# Screening crystals of space group P4/nmm that contain phosphorus for a particular maximum zone-centre phonon frequency without LO shift

Here, 14 crystals of space group P4/nmm that contain phosphorus are candidates for a maximum zone-centre phonon frequency without LO shift of 361 cm⁻¹, with a tolerance of 10 cm⁻¹. Their maximum zone-centre phonon frequencies without LO shift are calculated singly with PET-OMat-S, run in UPET, until one fits. The following table gives the mean nearest-neighbour distance for every candidate, taken from earlier calculations.

| candidate | mean nearest-neighbour distance (Å) |
|---|---|
| HfMnP | 2.4799 |
| MnCrP | 2.3067 |
| SmCoPF | 2.3575 |
| CuAuP | 2.3746 |
| LiZrSiP | 2.5636 |
| SmPTe | 2.9949 |
| TaMnP | 2.4277 |
| NbPO5 | 1.6107 |
| MnPbPF | 2.3957 |
| NaSrP | 2.8233 |
| BeAgP | 2.3495 |
| NbSiP | 2.5644 |
| BeInP | 2.5015 |
| BeCuP | 2.2566 |

Previous results for crystals of space group P4/nmm that contain phosphorus reveal that the mean nearest-neighbour distance and the maximum zone-centre phonon frequency without LO shift tend to move in opposite directions, those with a larger mean nearest-neighbour distance mostly having a lower maximum zone-centre phonon frequency without LO shift. This helps to narrow the search.

1. The search starts with SmCoPF, which gives 374 cm⁻¹.
2. With the value above the target, CuAuP is chosen for its larger mean nearest-neighbour distance of 2.3746 Å. Its result is 356 cm⁻¹.

With this value close to 361 cm⁻¹, the search has found its crystal after two runs.